Problem: from 8 crystals of space group R3m, find a crystal with a band gap of 1.6 eV (tolerance 0.2 eV). The band gap is computed with HSE06@PBE in GPAW for one candidate at a time. Structural relaxation preceded the calculations and was done with PBE+D3(BJ). The search is guided by the mean atomic mass, which is known for all candidates:

```
candidate  mean atomic mass (u)
HfSeS                     96.51
MgSiN2                    20.10
BiAsTeSe2                113.89
LiAlNCl                   20.84
AlGaO3                    28.94
LiGaNCl                   31.53
RbKBr2O8                  34.36
LiInNCl                   42.80
```

For crystals of space group R3m, earlier results suggest that a higher mean atomic mass usually comes with a smaller band gap, so the choice follows that trend.

1. The calculation for MgSiN2, the first candidate, gives a band gap of 3.0 eV.
2. The value is too high. Moving to a higher mean atomic mass, we calculate LiInNCl, whose mean atomic mass is 42.80 u, and obtain 2.0 eV.
3. The result is above the target. The next candidate should have a higher mean atomic mass, and HfSeS (mean atomic mass 96.51 u) gives 0.9 eV.

In all, three runs were made, with 1.6 eV as the aim. The results and the guiding rule narrow the mean atomic mass of the wanted crystal to the range from 42.80 u to 96.51 u. No candidate still untried lies in this range, so the search closes without a match. The best result was LiInNCl's, at 2.0 eV.